At which pressure does the elastic constant C44 of SiC (zinc blende) reach 227.9 GPa, within 0.6 GPa? Calculations with PET-OMAD-S in UPET answer this. The runs are limited to 0, 2, 4 and 8 GPa.

At 0 GPa, the first run yields 224.6 GPa. The first run at an extreme setting gave a value that was too low. This leaves settings on one side only. We therefore try 4 GPa. The result is 230.6 GPa. Drawing a straight line through the last two results gives about 2.2 GPa. The nearest setting we can use is 2 GPa. There the value is 227.6 GPa. The result lies within the tolerance. No further runs are needed.